Finding the right minimum direct gap among crystals of three elements

The goal was to find, among 11 crystals of three elements, a crystal with a minimum direct gap of 0.938 eV, give or take 0.200 eV. Candidates were calculated one by one with mBJ in VASP. The calculations started from structures that had already been relaxed with PBEsol. Each candidate's mean atomic mass was already available and is listed below.

```
candidate,mean atomic mass (u)
Ba2ZrO4 (I4/mmm),61
GaInO3 (R32),47
LuYO3 (R3c),62
Li2CuSb (F-43m),50
SrTiO3 (R3m),37
KCdAs (P4/nmm),75
Na2PtS2 (Immm),61
NaAg3S2 (Ibam),68
OsSnTe (Pmn2_1),146
ZrHf3O8 (P1),63
AlGa2As3 (P6_3mc),65
```

This rule held for crystals of three elements in earlier results: those with a higher mean atomic mass mostly had a smaller minimum direct gap. It shaped the order of the search.

1. The search began with LuYO3, which gave 6.675 eV.
2. With the result too high, the next pick was OsSnTe, whose mean atomic mass was higher at 146 u. It gave 0.964 eV.

With that result, the search had found its crystal after two runs.